I looked for a crystal with an effective electron mass of 0.08 mₑ, within 0.02 mₑ, among 11 crystals of space group R3, working through them one at a time with revTPSS in VASP.

The following table gives the minimum direct gap of all the candidates, as found in earlier calculations.

\begin{tabular}{lr}
\hline
candidate & minimum direct gap (eV) \\
\hline
LuAlGa2O6 & 3.54 \\
MgZn2O3 & 1.44 \\
Li2HfTeO6 & 3.76 \\
Li2SnTeO6 & 2.20 \\
Al3InO6 & 3.67 \\
Li2ZrTeO6 & 3.56 \\
Ga3In3WO12 & 2.29 \\
GaIn3S6 & 0.78 \\
Li2TiTeO6 & 2.94 \\
ScAlGa2O6 & 3.75 \\
AlGa2InO6 & 2.82 \\
\hline
\end{tabular}

Since earlier results for crystals of space group R3 show that a larger minimum direct gap mostly comes with a larger effective electron mass, I let this guide the choice. To begin with I took MgZn2O3, which gave 0.21 mₑ. To bring the value down, the next candidate needed a smaller minimum direct gap, so I took GaIn3S6 (0.78 eV), which gave 0.08 mₑ. That makes this crystal the one being looked for, and the search stops here.